### A screen of crystals of space group I-4m2 by elastic constant C44

To find a crystal with an elastic constant C44 of 19.76 GPa within 2.00 GPa among 13 crystals of space group I-4m2, candidates are calculated one after another with PET-OMAD-S in UPET 0.3.1. For each candidate, the mean nearest-neighbour distance is known from earlier calculations and appears in the following table.

| candidate | mean nearest-neighbour distance (Å) |
|---|---|
| AlGa2As2N | 2.25 |
| TiMoC | 2.04 |
| InB2P3 | 2.08 |
| GaIn2N3 | 2.06 |
| NbNiRuSi2 | 2.40 |
| In3AsN2 | 2.26 |
| Al2InAs3 | 2.49 |
| Zn2BeSe3 | 2.34 |
| Cd7Se2S5 | 2.54 |
| Mg2Zn2CdTe5 | 2.70 |
| GaIn2As3 | 2.56 |
| Al2GaAs2P | 2.42 |
| AlGa2SbP2 | 2.42 |

Earlier results for crystals of space group I-4m2 show that those with a larger mean nearest-neighbour distance mostly have a lower elastic constant C44, and this guides the choice of candidates.

1. The first candidate is Zn2BeSe3, with an elastic constant C44 of 43.48 GPa.
2. Since the result exceeds the target, the next choice is GaIn2As3, whose mean nearest-neighbour distance of 2.56 Å is larger. It yields 36.86 GPa.
3. The next candidate, Mg2Zn2CdTe5, has a larger mean nearest-neighbour distance of 2.70 Å, chosen because the last result was too high. Its result is 20.37 GPa.

This crystal meets the target of 19.76 GPa, so the search ends after three runs.